This search looks for a crystal with an ionisation energy of 4.36 eV, within 0.10 eV, among 14 films with (10-10) faces. The ionisation energy is calculated with PBE+D3(BJ) in CP2K, one candidate at a time. PBEsol was used for an earlier relaxation of the crystal structures. The table below gives the known band gap of each candidate. The values are taken from earlier calculations.

```
candidate,crystal structure,film,band gap (eV)
ZnO(10-10),wurtzite,5.6 Å,1.35
BaNaBi(10-10),P-62m,14.8 Å,0.37
AlN(10-10),wurtzite,8.1 Å,2.56
ZnTe(10-10),wurtzite,7.4 Å,1.82
CdPbS2(10-10),R-3m,6.9 Å,1.20
BaCl2(10-10),–,"14 Å, Cl at the surface",4.71
Al2GaInO6(10-10),P-3m1,8.2 Å,1.71
AlGa3In2N6(10-10),P31m,9.9 Å,1.25
Ba3ICl5(10-10),–,"14 Å, I at the surface",3.59
Ge3Sn(10-10),P-3m1,"14.4 Å, H-capped",0.16
Ba3Cl5F(10-10),–,"14 Å, F at the surface",4.91
SiC(10-10),P6_3mc,"5.3 Å, H-capped",3.29
Ba3BrCl5(10-10),–,"14 Å, Br at the surface",4.46
GaAs(10-10),wurtzite,6.9 Å,1.10
```

Earlier results for films with (10-10) faces show that those with a larger band gap mostly have a higher ionisation energy. This guides the choice of candidates. CdPbS2(10-10) is calculated first. It gives 5.41 eV. Since the value is too high, the next crystal needs a smaller band gap. Ge3Sn(10-10) has a band gap of 0.16 eV. Its calculated value is 4.29 eV. This crystal meets the tolerance. The search among candidates is complete.